**Setting the volume per atom of AlBAsN (R3m) by pressure**

The goal is the pressure at which AlBAsN (R3m) has a volume per atom of 12.85 Å³, to within 0.01 Å³. Each run uses rev-vdW-DF2 in VASP. The choice of setting is limited to 0, 0.5, 1 and 2 GPa.

The first run, at 0.5 GPa, gives 12.77 Å³. So far the result is too low. We know that pressure lowers the volume per atom. That points to 0 GPa, which gives 12.85 Å³. This is within the tolerance. The search ends.